Which of 10 crystals of 5 elements has an effective hole mass of 1.0 mₑ, within 0.1 mₑ? The effective hole mass is calculated with r2SCAN in the unnamed plane-wave code, one candidate at a time.

The table lists the band gap of every candidate, taken from earlier calculations.

\begin{tabular}{lrr}
\hline
candidate & structure & band gap (eV) \\
\hline
AlGaCu2SeS3 & P1 & 1.51 \\
GaAg2BSe3S & P1 & 1.56 \\
CsLaZrHfO6 & Cm & 3.59 \\
Y2ScGa2InN6 & Cm & 1.79 \\
Zn3In3As2PTe3 & Cm & 0.72 \\
Al2In4SbAs3P2 & P1 & 0.77 \\
Y3ScAl4In4N12 & P3m1 & 1.97 \\
CuAg2C3S3N3 & Cm & 2.38 \\
WPb3BrClO5 & Cmcm & 2.77 \\
Sc4AlGaIn4N10 & Pm & 2.18 \\
\hline
\end{tabular}

The search is guided by earlier results for crystals of 5 elements, in which a larger band gap mostly came with a larger effective hole mass.

The calculation for Al2In4SbAs3P2 comes first and yields 0.2 mₑ. The value is too low. The candidate CsLaZrHfO6 has a larger band gap, 3.59 eV, and its result is 1.4 mₑ. The last two results define a straight line that reaches the target at a band gap of about 2.65 eV. The next candidate, WPb3BrClO5 (2.77 eV), gives 0.8 mₑ. No match was found in this search. Based on the computed values and the rule used to pick candidates, the crystal sought should have its band gap between 2.77 eV and 3.59 eV. The untried candidates all lie outside this range. WPb3BrClO5 came closest, with 0.8 mₑ.